Among 15 crystals that contain sulfur, we look for one whose band gap is 2.0 eV, to within 0.1 eV. Each candidate is calculated separately with LDA+SOC, using GPAW. We take the crystal structures as relaxed earlier with r2SCAN. For every candidate the mean atomic mass is known in advance, as listed below.

<table>
<tr><th>candidate</th><th>structure</th><th>mean atomic mass (u)</th></tr>
<tr><td>Mg2InAgS4</td><td>I-42m</td><td>49.9</td></tr>
<tr><td>ZnCuAgSnS4</td><td>I-4</td><td>60.5</td></tr>
<tr><td>Ag2S</td><td>P4_32_12</td><td>82.6</td></tr>
<tr><td>Na3BS3</td><td>C2/c</td><td>25.1</td></tr>
<tr><td>Na6B2Se5S</td><td>P1</td><td>41.9</td></tr>
<tr><td>Na3BSe2S</td><td>Cc</td><td>38.5</td></tr>
<tr><td>Ba2TiSnS6</td><td>P4mm</td><td>63.4</td></tr>
<tr><td>LiMg2InS4</td><td>I-42m</td><td>37.3</td></tr>
<tr><td>AlGaCu2Se2S2</td><td>C2</td><td>55.7</td></tr>
<tr><td>Cd3TeSeS</td><td>P3m1</td><td>96.0</td></tr>
<tr><td>Ga2CuAuS4</td><td>I-4</td><td>66.0</td></tr>
<tr><td>ZnCd3S4</td><td>P3m1</td><td>66.4</td></tr>
<tr><td>Ge3TeSeS</td><td>P3m1</td><td>76.1</td></tr>
<tr><td>Al2CuAuS4</td><td>I-4</td><td>55.3</td></tr>
<tr><td>Na3BSeS2</td><td>C2/c</td><td>31.8</td></tr>
</table>

Among crystals that contain sulfur, a higher mean atomic mass has mostly gone together with a smaller band gap in earlier results. This helps us decide which candidate to try next.

The first candidate is Ag2S, and its band gap comes out as 0.0 eV.

This is too low, so we turn to a crystal with a lower mean atomic mass: Na6B2Se5S, whose mean atomic mass is 41.9 u. It gives 2.0 eV.

This is close enough to the target, so we have found the crystal in question.